Suppose we want a crystal with a density of states near the Fermi level of 0.18 states/eV per atom, give or take 0.02 states/eV per atom, among 10 films that contain tungsten. We calculate the density of states near the Fermi level of the candidates one by one with PBEsol, using the unnamed plane-wave code. The table below lists the mean nearest-neighbour distance for each candidate, taken from earlier calculations.

| candidate | crystal structure | film | mean nearest-neighbour distance (Å) |
|---|---|---|---|
| WSiC2(11-20) | R3m | 4.6 Å | 1.8667 |
| WMoSi3Ge(010) | Amm2 | 9.1 Å | 2.5323 |
| TiWO4(100) | Pmma | 5.9 Å | 1.8598 |
| Ta2W2CN3(11-20) | P3m1 | 4.4 Å | 2.0784 |
| TaWMoP3(11-20) | P3m1 | 4.8 Å | 2.4193 |
| TaW2Si6(100) | C2/m | 7.9 Å | 2.5491 |
| WGe2(100) | I4/mmm | 14.9 Å | 2.6473 |
| TaWMo(100) | Fmm2 | 6.4 Å | 2.5858 |
| MnCo2WP2(100) | Pmn2_1 | 7.1 Å | 2.2469 |
| W5Mo2(100) | Fmmm | 7.9 Å | 2.5685 |

Earlier results for films that contain tungsten show that those with a larger mean nearest-neighbour distance mostly have a higher density of states near the Fermi level. We used this to guide our choice of candidates.

Our first choice is TaWMo(100), with a calculated density of states near the Fermi level of 1.34 states/eV per atom. That is too high. The next candidate should have a smaller mean nearest-neighbour distance, so we choose TiWO4(100), with 1.8598 Å, and obtain 0.18 states/eV per atom. So this is the crystal that was sought, and the search ends at this point.